**Screening crystals with the half-Heusler structure for a specified maximum zone-centre phonon frequency without LO shift**

Among 11 crystals with the half-Heusler structure, one is sought whose maximum zone-centre phonon frequency without LO shift lies within 5 cm⁻¹ of 208 cm⁻¹. Each candidate is calculated in turn with PET-OMat-S in UPET. Earlier calculations give the following values of mean nearest-neighbour distance for the candidates.

```
candidate	mean nearest-neighbour distance (Å)
NiRuSi	2.39
MnPdSb	2.69
LiZnP	2.49
NaZnP	2.66
PdSiC	2.36
TiNiSb	2.57
TaFeSb	2.58
ZrCoAs	2.53
HfCoBi	2.68
RuWSi	2.52
HfGaAu	2.71
```

For crystals with the half-Heusler structure, previous results show that the maximum zone-centre phonon frequency without LO shift is mostly lower where the mean nearest-neighbour distance is larger. The next candidate is chosen with this in mind.

The search starts with RuWSi, which gives 301 cm⁻¹. Above target. Next: HfGaAu, larger mean nearest-neighbour distance (2.71 Å). Result: 167 cm⁻¹. Linear estimate from the last two results: a mean nearest-neighbour distance of about 2.65 Å. The closest candidate left is NaZnP, at 2.66 Å, which gives 279 cm⁻¹. A straight line through the last two results puts the target at a mean nearest-neighbour distance of about 2.69 Å. Of the remaining candidates, MnPdSb (2.69 Å) comes nearest, and it gives 187 cm⁻¹. The last two results, taken on a straight line, point to a mean nearest-neighbour distance of about 2.68 Å. The next candidate is therefore HfCoBi (2.68 Å), giving 207 cm⁻¹. This is the crystal that was sought, and the search ends.